Candidate by candidate, EAM calculations in LAMMPS 22 Jul 2025 test 12 crystals of three elements for a mean nearest-neighbour distance within 0.007 Å of 2.493 Å. For each candidate, the table lists the mean atomic mass, which is known beforehand.

| candidate | mean atomic mass (u) |
|---|---|
| CoNiPt2 (P4/mmm) | 127 |
| CuPtMo6 (Pm-3) | 104 |
| CoPdPt (Imm2) | 120 |
| Fe9CoPt2 (P2/m) | 79 |
| Fe9CoPd2 (P4/mmm) | 65 |
| Fe2CoAu (Pmmm) | 92 |
| Fe3CoNi4 (Pm) | 58 |
| AlNiCu2 (P3m1) | 53 |
| Co2NiPt5 (I4/mmm) | 144 |
| CoNi2Pt12 (I4/m) | 168 |
| Cu2AgPt (P4/mmm) | 108 |
| Fe12PdPt3 (I4/mmm) | 85 |

Earlier data on crystals of three elements suggest that the mean atomic mass and the mean nearest-neighbour distance rise together: a higher mean atomic mass mostly comes with a larger mean nearest-neighbour distance. The choice of candidates follows this.

1. We begin with Fe2CoAu, which gives 2.544 Å.
2. To bring the value down, we try Fe9CoPd2, with a mean atomic mass of 65 u, which is lower. It returns 2.491 Å.

After two runs, Fe9CoPd2 delivers 2.491 Å and meets the target.